Search over biaxial strain in the (0001) plane for W4Se3S5 (P3m1). Target density: 9.327 g/cm³ within 0.020 g/cm³. Each run is a GFN1-xTB calculation in tblite. Calculations can be done for -3, -2, -1 and 0 % and for no other settings.

First setting 0 %. The value comes out as 8.860 g/cm³.

Current value: too low. Since stretching a crystal usually lowers its density, the search moves toward −1 %. The run at −1 % gives 9.012 g/cm³.

Drawing a straight line through the two latest runs points to about −3.1 %. So the next run is at −3 %, which gives 9.328 g/cm³.

This is within the tolerance. The search ends here.